# Which biaxial strain in the (0001) plane gives the wanted density for Si2GeSn (P3m1)

I look for the biaxial strain in the (0001) plane that gives Si2GeSn (P3m1) a density of 4.09 g/cm³, within 0.01 g/cm³. Method: SevenNet-0, run in SevenNet. I can only run the calculation at -2, -1, 0, +1 and +2 %.

First run, at 0 %: 4.19 g/cm³.

The value so far is too high. Since stretching a crystal usually lowers its density, I moved to +2 %, which gave 4.09 g/cm³.

This is close enough to 4.09 g/cm³. The search ends after two runs.